**Ca3WO6 (P2_1/c): adjusting biaxial strain in the (001) plane to reach a chosen band gap**

At which biaxial strain in the (001) plane does the band gap of Ca3WO6 (P2_1/c) come to 3.100 eV, within 0.006 eV? We answer this with PBE runs in Quantum ESPRESSO. We can run the calculations only at -0.8, 0, +0.8 and +1.6 %.

The run at 0 % gives 3.171 eV. Above target, direction unknown. Second run at +1.6 %: 3.097 eV. The value is close enough to 3.100 eV, so the search closes after two runs.